# MgZnCd4Te6 (Cm): setting volume per atom by biaxial strain in the (001) plane

MgZnCd4Te6 (Cm): the biaxial strain in the (001) plane that gives a volume per atom of 33.981 Å³ within 0.020 Å³ is sought. Each run uses r2SCAN in the unnamed code. Runs are possible only at -0.5, 0, +0.5 and +1 %.

Starting at -0.5 %: 33.677 Å³. Current result: too low. Because stretching a crystal usually gives it more volume, 0 % is the setting to try next. The run gives 33.823 Å³.

A straight line through the last two runs reaches the target near +0.54 %. Nearest available setting +0.5 % gives 33.975 Å³. Close enough to the target of 33.981 Å³. Search finished.